Which of 10 crystals that contain cadmium has a band gap of 3.15 eV, within 0.08 eV? Candidates are calculated one at a time with HSE06@PBE in GPAW. Before these calculations, all crystal structures had been relaxed with PBE. For guidance, the table gives the known mean atomic mass of every candidate.

```
candidate,mean atomic mass (u)
CdPbTe2 (R3m),143.7
MgZn2Cd3Hg2Te8 (C2),119.6
Ga2CdS4 (I-4),54.3
CdPdO2 (Pmna),62.7
Mg2ZnCdTe2Se2 (Cmm2),79.9
MgCd2Te3 (I-4m2),105.3
MgCdSn2O6 (R3),47.0
HfCd2GeO6 (R3),57.2
ZnCd3Se4 (Cm),89.8
Rb2CdHgF6 (Fm-3m),59.8
```

Among crystals that contain cadmium, a higher mean atomic mass has mostly gone with a smaller band gap in earlier results, so the choice is made with that in mind.

Mg2ZnCdTe2Se2 is calculated first and gives 2.02 eV. Below target, so the next pick is MgCdSn2O6, whose mean atomic mass, 47.0 u, is lower. Result: 3.11 eV. Found it. This crystal meets the tolerance after two runs.